Target: a band gap of 3.237 eV ± 0.200 eV. Candidates: 14 crystals that contain oxygen. Method: mBJ, VASP, one candidate per run. No relaxation was performed at this stage. The structures had already been relaxed with PBEsol.

Known mean atomic mass of the candidates:

```
candidate             mean atomic mass (u)
ScAlSi2O7 (C2)                        21.8
MgWO4 (P2/c)                          45.4
TiZnCdSnO6 (R3)                       44.0
ZnO (zinc blende)                     40.7
Li2AlGaO4 (C2/m)                      21.8
NaTlH2O2 (Pm)                         43.6
ScAlO3 (C2/m)                         24.0
HfTiSn2O6 (I4mm)                      56.0
Ba2SrZrTi2O9 (P-3m1)                  46.2
MgTeO4 (Cmcm)                         36.0
MgZnGeO4 (Imma)                       32.3
ScAl3O6 (Pm)                          22.2
BaCu2O2 (I4_1/amd)                    59.3
HfSiO4 (C2/m)                         45.1
```

Among crystals that contain oxygen, earlier calculations indicate that a higher mean atomic mass usually goes with a smaller band gap, and the search is guided accordingly. The first candidate is HfSiO4, and its band gap comes out at 6.577 eV. Above target. Next: BaCu2O2, higher mean atomic mass (59.3 u). Result: 1.594 eV. On a linear estimate the target corresponds to a mean atomic mass of about 54.6 u. Among those left, HfTiSn2O6 lies closest with 56.0 u. Its result is 2.009 eV. A straight line through the last two results puts the target at a mean atomic mass of about 46.2 u. Of the remaining candidates, Ba2SrZrTi2O9 (46.2 u) comes nearest, and it gives 3.096 eV. That identifies the crystal in question, and the search stops here.